**Uniaxial stress of KNbS3 (R3m) as a function of strain along [0001] under uniaxial stress, and where it meets the target**

We want to know at which strain along [0001] under uniaxial stress the uniaxial stress of KNbS3 (R3m) comes to −0.53 GPa, give or take 0.10 GPa. The calculations were done with PET-MAD-S 1.6+D3(BJ) in UPET 0.3.1. I should say that runs are possible at -1.5, -0.75, +0.75 and +1.5 % and at nothing in between.

The first run was at +0.75 %, with a result of 0.52 GPa.

Up to now the value is too high. It is known that more stretching needs more tensile stress. Following that, the search moves on to −0.75 %, where the result is −0.47 GPa.

This result is close enough to −0.53 GPa, so no further runs are needed. The search took two runs in total.